## Which pressure gives CoNi2Ru2Si10 (R3m) the wanted density

To find the pressure at which the density of CoNi2Ru2Si10 (R3m) is 5.57 g/cm³, within 0.02 g/cm³, I ran a series of calculations with PBEsol in VASP 6.6.1. Runs are possible only at 0, 4, 8 and 12 GPa, so that is the set of settings to choose from.

At 0 GPa, the first calculation came out at 5.38 g/cm³. Since the value was too low and pressure raises the density, the sensible next step was 4 GPa. It gave 5.50 g/cm³. From a linear estimate based on the last two runs, the target should lie near 6.3 GPa, so I went to the nearest available setting, 8 GPa, and got 5.61 g/cm³. No setting reached the target in the end. 4 GPa and 8 GPa are neighbours among the available settings, and 5.57 g/cm³ lies between their results, yet neither result falls within the tolerance. The closer of the two is 8 GPa, with 5.61 g/cm³, and a straight line between them reaches the target at about 6.5 GPa.